## Searching among crystals of space group Pmma for a crystal with a chosen density

This search looks among 8 crystals of space group Pmma for a density of 9.073 g/cm³ within 0.300 g/cm³. Each candidate is calculated in turn with MACE-MPA-0 in MACE 0.3.16.

Known values of mean atomic mass for the candidates are collected below.

| candidate | mean atomic mass (u) |
|---|---|
| GeSn | 95.7 |
| HfTiGe2 | 92.9 |
| InPd2Sb | 112.4 |
| Ca2SO | 32.1 |
| HfSiO4 | 45.1 |
| ZrSiO4 | 30.6 |
| TiSiO4 | 23.3 |
| PdPt3SiGe | 132.1 |

Among crystals of space group Pmma, a higher mean atomic mass has mostly gone with a higher density in earlier results, and the choice here follows this. The search begins with TiSiO4, which gives 1.867 g/cm³. The value lies below the target. A candidate with a higher mean atomic mass is needed. HfTiGe2, at 92.9 u, gives 8.786 g/cm³. Being within the tolerance, this crystal concludes the search.